Pressure required for a specified density in Si2Ge3Sn3 (P3m1)

The task is to determine the pressure that brings the density of Si2Ge3Sn3 (P3m1) to 5.3 g/cm³ within 0.1 g/cm³. All runs use PBEsol in GPAW 26.7.0. The accessible settings are limited to 0, 1.5, 3 and 6 GPa.

A first calculation at 0 GPa returns 5.0 g/cm³. Value so far: too low. Known behaviour: pressure raises the density. Next setting: 1.5 GPa, result 5.1 g/cm³. The last step went in the right direction but not far enough. The next run is at 6 GPa, further on. It gives 5.5 g/cm³. By a linear estimate, the target lies at about 3.8 GPa. Running at the nearest available setting, 3 GPa, gives 5.3 g/cm³. The result meets the target of 5.3 g/cm³ within tolerance. The search ends after four runs.

All runs described above are listed below in the order in which they were made.

| pressure (GPa) | density (g/cm³) |
|---|---|
| 0 | 5.0 |
| 1.5 | 5.1 |
| 6 | 5.5 |
| 3 | 5.3 |